Which of the crystals that contain sulfur has the wanted minimum direct gap

Question: which of the 13 crystals that contain sulfur reaches a minimum direct gap of 0.85 eV, within 0.08 eV? It is answered by calculating one candidate at a time with mBJ in VASP. The crystal structures were relaxed beforehand with another method, r2SCAN. Already available for every candidate is its mean atomic mass:

| candidate | structure | mean atomic mass (u) |
|---|---|---|
| TlBiS2 | R-3m | 119 |
| Y4MgZnS8 | F-43m | 50 |
| Cd4Hg2SeS5 | P3m1 | 91 |
| Be4CdS5 | R3m | 31 |
| Zn3HgS4 | P3m1 | 66 |
| HgS | wurtzite | 116 |
| Zn3CdSeS3 | R3m | 60 |
| ScAuS2 | R-3m | 77 |
| BeCdSeS | Pmm2 | 58 |
| Pb2TeS | P4/nmm | 144 |
| Hf2Sn2SeS7 | Cm | 75 |
| Sn2Sb2Te3S2 | Cm | 103 |
| Pb3Se2S | C2/m | 135 |

Since earlier results for crystals that contain sulfur mostly pair a higher mean atomic mass with a smaller minimum direct gap, this trend directs the search.

First comes Pb3Se2S. Its minimum direct gap is 1.05 eV. Since the value is too high, the search moves to a higher mean atomic mass. The choice is Pb2TeS (144 u), which gives 0.81 eV. This is the crystal that was looked for, so the search ends here.